This search asks which shear strain between [100] and [001] gives BaTiO3 (P4mm) a reflectance at 589 nm of 18.27 %, within 0.04 %. The calculations are done with AK13 in VASP. Before these calculations, all structures had been relaxed with r2SCAN. Runs can be done at 0, +1.8, +3.6 and +5.4 %, but not at any setting in between or beyond.

A first calculation at 0 % yields 18.82 %. The first run used the setting at one end of the range, and its value came out too high. That leaves only settings on one side, so the next run uses +3.6 %. It gives 18.14 %. With the target somewhere between the results at 0 % and +3.6 %, the next choice is +1.8 %. That gives 18.28 %. That is close enough to the target of 18.27 %, so the search ends after three runs.